We want the strain along [110] under uniaxial stress at which Sc6InSnC2 (Fm-3m) has a volume per atom of 18.900 Å³, with a tolerance of 0.020 Å³. Each run is a PBE calculation in GPAW. The available settings are -2, -1, 0, +1 and +2 %. Values between them cannot be run.

At 0 %, the first run gives 18.665 Å³. The next run uses +2 % and gives 18.905 Å³. This choice follows from two facts: the value so far is too low, and stretching a crystal usually gives it more volume. The target is reached at +2 %, where the result is 18.905 Å³. This required two runs.